Using HSE06@PBE in GPAW 26.7.0, we search for the biaxial strain in the (001) plane at which the minimum direct gap of TaNbO5 (P2/m) equals 4.75 eV within 0.02 eV. The atomic positions and cell shapes were relaxed with r2SCAN first. The settings you can choose from are -2.4, -1.2, 0, +1.2 and +2.4 %, and nothing in between can be run.

Starting at -1.2 %, we obtain 4.70 eV. The value lies below the target, and one run alone does not show the direction. So we also calculate at 0 % and get 4.62 eV. A linear estimate based on the last two runs points to about -1.9 %. We take the nearest available setting, -2.4 %, which gives 4.78 eV. No setting reaches the target. The neighbouring settings -2.4 % and -1.2 % give results on either side of 4.75 eV, but neither is within the tolerance. The closest is -2.4 %, with 4.78 eV. A straight line between the two results reaches 4.75 eV at about -1.9 %.